The task is to find the pressure at which ZnCo3NiCu3 (P-6m2) has a change in volume per atom of -1.22 %, to within 0.20 %. The calculations use MACE-MPA-0 in MACE. Only the following settings are available for runs: 2, 4, 6 and 8 GPa.

The run at 4 GPa comes first and gives -2.32 %. Too low, but a single point says nothing about the slope. We therefore run at 8 GPa, which gives -4.30 %. A straight line through the last two runs reaches the target at about 1.8 GPa. The nearest available setting is 2 GPa, which gives -1.21 %. Since this is within the tolerance, the search is finished after three runs.